This section records a search among 11 point defects in crystals that contain germanium for one with a defect formation energy of 0.5 eV, within 0.1 eV. Each candidate was calculated in turn with optB88-vdW in CP2K.

Earlier calculations give the maximum shift of a host atom of all candidates, as listed below.

<table>
<tr><th>candidate</th><th>crystal structure</th><th>defect</th><th>max. shift of a host atom (Å)</th></tr>
<tr><td>Ge3Sn3N8</td><td>P-6</td><td>N vacancy (next to 2 Ge and 1 Sn), cell of 27 atoms</td><td>0.412</td></tr>
<tr><td>Ge3Bi2Te6</td><td>R3m</td><td>Te vacancy (site 2 of 6), cell of 32 atoms</td><td>0.313</td></tr>
<tr><td>GeSb2Te2Se2</td><td>R3m</td><td>Sb vacancy (next to 6 Se), cell of 27 atoms</td><td>0.449</td></tr>
<tr><td>GeBi2Te4</td><td>R-3m</td><td>Te vacancy (3-fold site), cell of 27 atoms</td><td>0.408</td></tr>
<tr><td>GeSb2Te4</td><td>R-3m</td><td>Te-on-Ge antisite, cell of 28 atoms</td><td>0.143</td></tr>
<tr><td>BaSrZn2Ge2</td><td>P-6m2</td><td>Ge interstitial, cell of 25 atoms</td><td>1.526</td></tr>
<tr><td>Si3Ge4Sn</td><td>Pmm2</td><td>Sn-on-Ge antisite (next to 2 Si and 2 Sn), cell of 32 atoms</td><td>0.132</td></tr>
<tr><td>SiGe11</td><td>Cm</td><td>Ge vacancy (site 3 of 11), cell of 23 atoms</td><td>0.472</td></tr>
<tr><td>GeSnSe2</td><td>Pmc2_1</td><td>Ge-on-Sn antisite, cell of 32 atoms</td><td>0.122</td></tr>
<tr><td>SiGe4</td><td>C2/m</td><td>Ge-on-Si antisite, cell of 30 atoms</td><td>0.053</td></tr>
<tr><td>Si3Ge3N8</td><td>P3</td><td>Li interstitial, cell of 29 atoms</td><td>0.196</td></tr>
</table>

For point defects in crystals that contain germanium, earlier results indicate that a larger maximum shift of a host atom mostly goes with a higher defect formation energy, and I chose the candidates with this in mind.

My first calculation was for the Ge-on-Si antisite in SiGe4. The result is -0.1 eV.

Since the result is too low, the next candidate has a larger maximum shift of a host atom. I chose the Te vacancy in GeBi2Te4 (0.408 Å), which gives 1.6 eV.

A straight line through the last two results puts the target at a maximum shift of a host atom of about 0.178 Å. Of the remaining candidates, the Li interstitial in Si3Ge3N8 comes closest (0.196 Å), and it gives 0.5 eV.

So this is the crystal that the search was meant to find, reached after three runs.